Task: find the share of O replaced by Se that brings the lattice parameter a of AuPO4 (C2/c) to 7.35 Å (tolerance 0.02 Å). Method: PET-OMAD-S, program: UPET 0.3.1. Runs can be carried out at 0, 4.17, 6.25 and 12.5 % and at no other setting.

The first run, at 0 %, gives 7.60 Å.
The first run, made at the end of the available range, gave too high a value. This leaves the settings on one side only. Of these, 6.25 % is next, and it yields 7.34 Å.
The tolerance is met, so no further run is needed.
By interpolation between the runs, 7.35 Å lies at about 6.01 %.